# Which of the crystals of three elements meets a target formation energy

Which of 13 crystals of three elements has a formation energy of -1.67 eV/atom, within 0.10 eV/atom? The formation energy is calculated with SevenNet-0+D3(BJ) in SevenNet, one candidate at a time.

From earlier calculations, the candidates have the following volumes per atom:

```
candidate         volume per atom (Å³)
LuScO3 (R-3c)                    13.08
LiBiO3 (R-3c)                    12.33
KCuO (I4/mmm)                    19.22
Lu4P2O3 (P-6m2)                  16.75
Ca3GeO (Pm-3m)                   20.50
GaInO3 (Cm)                      12.28
ZrSi5N8 (F-43m)                   9.26
BaTeO3 (P2_1/m)                  18.83
BiSb3Te6 (Cm)                    31.90
LaLuO3 (R-3c)                    14.53
GaCuTe2 (I-42d)                  26.82
ZrSiO4 (F222)                    19.09
CdHg4Se5 (I-4m2)                 29.44
```

Within crystals of three elements, earlier results indicate that the formation energy is mostly higher where the volume per atom is larger. This guides which candidate comes next.

Candidate one is LaLuO3, at -3.65 eV/atom. The value falls short of the target, which points to a larger volume per atom. GaCuTe2, with 26.82 Å³, gives -0.21 eV/atom. A straight line through the last two results puts the target at a volume per atom of about 21.60 Å³. Of the remaining candidates, Ca3GeO comes nearest, at 20.50 Å³, and gives -1.70 eV/atom. That matches the target of -1.67 eV/atom, so this is the crystal sought. The search ends after three runs.